## Picking a crystal with a set minimum direct gap from crystals that contain bismuth

The aim is to find, among 14 crystals that contain bismuth, a crystal with a minimum direct gap of 0.22 eV within 0.05 eV. Candidates are calculated one after another with PBE in GPAW. Before these calculations, all structures were relaxed with PBE+D3(BJ).

The candidates and their known values of the mean atomic mass are given below.

```
candidate,mean atomic mass (u)
Bi4TeSe4O (Cm),129.54
ScTa2BiSe8 (P2),103.97
BiSbSe2I2 (P2_1/m),123.75
BiSbSe2Br2 (P2_1/m),108.08
ScBi2SbTe6 (Cm),135.03
LiBiO2 (P4mm),61.98
NbBiC2 (R3m),81.48
ScBiO3 (Pmm2),60.39
Bi2Te3 (R-3m),160.15
Bi2Sb2Te2Se3S (Pm),118.57
Bi2S3 (C2/m),102.83
BiSbSe2Cl2 (P2_1/m),93.26
BiSbTeSe2 (R3m),123.26
BiSbTe2Se (R3m),132.98
```

Among crystals that contain bismuth, a higher mean atomic mass mostly goes with a smaller minimum direct gap, according to earlier results. The search uses this to choose the next candidate.

We start with BiSbSe2Br2, which gives 1.43 eV. Too high. A higher mean atomic mass should help, so Bi2Te3 (160.15 u) comes next and yields 0.23 eV. This crystal meets the target within the tolerance, which ends the search after two runs.